# Band gap of SnS2 (CdI2 type) as a function of number of layers, and where it meets the target

The question here is at which number of layers the band gap of SnS2 (CdI2 type) reaches 1.18 eV, within 0.02 eV. I answered it with PBE+D3 calculations in CP2K. I should say that runs are possible at 1, 2, 3 and 5 layers and at nothing in between.

The first run, at 3 layers, gave 1.32 eV. That is too high, and from one run alone it isn't clear which way to go, so the second run was at 2 layers. It gave 1.41 eV. That step went the wrong way, so the next run was at 5 layers, on the other side. It gave 1.19 eV. This result is close enough to 1.18 eV, so no further runs are needed. The search took three runs in total.